## Finding the biaxial strain in the (010) plane that gives NiSbTe4 (P2/m) a chosen density

The aim is to find the biaxial strain in the (010) plane at which NiSbTe4 (P2/m) has a density of 7.213 g/cm³, within 0.010 g/cm³. The runs use LDA in CP2K 2026.2. The possible settings are -1.6, -0.8, 0, +0.8 and +1.6 %. Values between them were not calculated.

A first calculation at 0 % yields 7.362 g/cm³.

The result so far was too high. Since stretching a crystal usually lowers its density, the next run used +0.8 %. It gave 7.286 g/cm³.

A straight line through the last two runs reaches the target at about +1.57 %. The nearest available setting is +1.6 %. It gives 7.213 g/cm³.

This is close enough to the target. The search took three runs in all.